NiAsP (Pca2_1): lattice parameter a controlled by share of As replaced by Bi

We look for the share of As replaced by Bi that brings the lattice parameter a of NiAsP (Pca2_1) to 5.67 Å, within 0.02 Å, using PBEsol calculations in the unnamed code. Only the settings 0, 25, 50, 75 and 100 % are available for runs.

The first run, at 0 %, gives 5.55 Å. An extreme setting was tried first, and its value is too low. The search therefore moves to the remaining side, starting with 50 %, which yields 5.76 Å. The last two runs give a linear estimate of about 29 %. At 25 %, the nearest available setting, the result is 5.66 Å. That is within the tolerance. The search stops here, after three runs.